# Biaxial strain in the (001) plane as a handle on the density of GaSb (zinc blende)

The goal is to find the biaxial strain in the (001) plane at which the density for GaSb (zinc blende) comes to 5.63 g/cm³, within 0.01 g/cm³. I ran PBEsol calculations in VASP at several settings. We can only run at -2, -1, 0, +1 and +2 %, which means the closest match among those is the best we can report.

Starting at 0 %, the result is 5.57 g/cm³.

As the value is too low and stretching a crystal usually lowers its density, the search shifts to -1 %. That run gave 5.63 g/cm³.

Good enough, as it's inside the tolerance, and the search ends there.